The task is to tune the biaxial strain in the (100) plane for AsOF (Cc) until its band gap is 7.542 eV, give or take 0.009 eV. Each run is a DD-r2SCANH calculation in VASP 6.6.1. The structures used here come from an earlier relaxation with HSE06+D3. Runs are possible only at 0, +1, +2 and +3 %.

Starting at 0 % gives 7.476 eV.

As the first run was made at an end of the range and fell short, there is just one direction left to explore. Trying +1 % gives 7.517 eV.

The linear estimate from the last two runs is about +1.6 %. We take +2 %, the closest available setting. The result is 7.564 eV.

The neighbours +1 % and +2 % enclose the target of 7.542 eV. Still, neither result is within the tolerance. The best available setting is +2 %, with 7.564 eV. A linear estimate places the target at roughly +1.5 %.